## Thickness of a film with (001) faces as a means of fixing the mean nearest-neighbour distance of Co3B (Pnma)

For Co3B (Pnma), the thickness of a film with (001) faces is sought that gives a mean nearest-neighbour distance of 1.987 Å, with a tolerance of 0.002 Å. All runs use PET-OMat-S in UPET 0.3.1. Calculations can be carried out at the following settings only: 4.3, 6.5, 8.7 and 10.9 Å.

An initial run at 6.5 Å returns 1.973 Å.

This is too low. As the direction is not yet known, a second run is made at 8.7 Å, giving 1.987 Å.

This is within the tolerance, and the search ends.